I looked among 8 crystals of space group P-3m1 for a formation energy of -0.8136 eV/atom, within 0.0700 eV/atom. The formation energy was calculated for one candidate after another, with LDA in the unnamed code. I already had the mean atomic mass for each candidate, as given below.

\begin{tabular}{lr}
\hline
candidate & mean atomic mass (u) \\
\hline
YAl2N3 & 31 \\
YSc2N3 & 37 \\
ZnPt2Se3 & 115 \\
AgAu3 & 175 \\
Tl4GeSnF12 & 69 \\
HgPt2Se3 & 138 \\
Ag2GePbO4 & 70 \\
CdPt2Se3 & 123 \\
\hline
\end{tabular}

For crystals of space group P-3m1, earlier results indicate that a higher mean atomic mass mostly goes with a higher formation energy, and I chose the candidates with this in mind.

1. For the first candidate, YSc2N3, the formation energy is -2.1634 eV/atom.
2. The result lies below the target, so the next candidate was CdPt2Se3, with a higher mean atomic mass of 123 u. Its result is -0.4246 eV/atom.
3. The linear estimate from the last two results is a mean atomic mass of about 104 u. Among the remaining crystals, ZnPt2Se3 with 115 u is nearest, and its result is -0.3918 eV/atom.
4. Against the rule of thumb, ZnPt2Se3 took the result further from the target. The mean atomic mass alone does not decide the outcome, and the search goes on. Since the result is too high, the next candidate has a lower mean atomic mass. I chose Ag2GePbO4 (70 u), which gives -0.7897 eV/atom.

This is the crystal sought, with a value that matches -0.8136 eV/atom within the tolerance.